## Which of the crystals of space group C2/m that contain silicon has the wanted mean nearest-neighbour distance

Here we search 14 crystals of space group C2/m that contain silicon for a mean nearest-neighbour distance of 2.5348 Å, allowing 0.0300 Å. The calculations use MACE-MPA-0 in MACE and treat one candidate at a time.

The table below lists the mean atomic mass of each candidate, which is already known.

```
candidate  mean atomic mass (u)
ScInSi2O7                 29.81
Pd5Si3Ge2                 76.16
W2MoSi6                   70.24
VWSi4                     57.85
ZrSiO4                    30.55
Pt6SiGe3                 141.65
Y2Si2O7                   31.45
Sc2Si2O7                  23.46
NiRuSi4                   45.35
Mg4SiGeO8                 23.28
Si6C5                     20.78
CrWSi4                    58.03
La2Si2O7                  40.54
Si3Ge2                    45.90
```

The choice is guided by what earlier results show for crystals of space group C2/m that contain silicon. Within this group, a higher mean atomic mass mostly comes with a larger mean nearest-neighbour distance. For ScInSi2O7, the first crystal we calculate, the mean nearest-neighbour distance is 1.7290 Å. The result is below the target. We therefore choose a candidate with a higher mean atomic mass, namely Pd5Si3Ge2 at 76.16 u, and obtain 2.4626 Å. This is too low, so we turn to a crystal with a higher mean atomic mass: Pt6SiGe3, whose mean atomic mass is 141.65 u. It gives 2.5632 Å. This is close enough to the target, so we have found the crystal in question.